Target: a minimum direct gap of 3.52 eV for SrTiO3 (cubic perovskite), within 0.01 eV. Setting varied: biaxial strain in the (001) plane. Method: G0W0@PBE in ABINIT 10.8.3. Structure relaxation was done with PBE prior to the calculations listed here. Values are available at 0, +0.8, +1.6 and +2.4 %. Other settings have no entries.

The search begins at 0 %, with a result of 3.58 eV.

The first run used a setting at one end of the range. Its result was too high. Only settings on one side are left. The next run uses +0.8 % and gives 3.52 eV.

This is close enough to 3.52 eV. The search is complete.